# Finding the pressure that gives KLaHf2O6 (P4/mmm) the density I want

To find the pressure at which KLaHf2O6 (P4/mmm) has a density of 7.48 g/cm³ (within 0.01 g/cm³), I ran a series of PW91 calculations with SIESTA 5.4.2. The calculations can only be done at 0, 1.5, 3 and 6 GPa, not at values in between.

A first calculation at 3 GPa comes out at 7.54 g/cm³. Because pressure raises the density, a result that is too high points toward 1.5 GPa. Running that setting gives 7.48 g/cm³. That is within the tolerance of the target, so the search stops here.